The target is an effective hole mass of 0.204 mₑ, within 0.020 mₑ. The candidates are 9 crystals of space group Cm that contain sulfur. Each is calculated in turn with rev-vdW-DF2 in VASP. Each candidate's minimum direct gap was calculated before. The values are listed here.

| candidate | minimum direct gap (eV) |
|---|---|
| In4Se3S | 0.30 |
| Ga6Se5S | 0.78 |
| Al8Te2Se3S3 | 1.21 |
| Ga4TeSe2S | 0.82 |
| GaIn3Se3S | 0.34 |
| W2Mo2Te7S | 0.79 |
| Hf2Se3S | 0.45 |
| Al4Se3S | 1.51 |
| Ga4Se3S | 0.85 |

The choice rests on earlier results for crystals of space group Cm that contain sulfur. There, a larger minimum direct gap mostly comes with a larger effective hole mass.

The search begins with Hf2Se3S. It gives 0.260 mₑ.

This is too high. So a crystal with a smaller minimum direct gap comes next. That is GaIn3Se3S, with a minimum direct gap of 0.34 eV. It gives 0.197 mₑ.

That is the crystal we wanted. The search took two runs.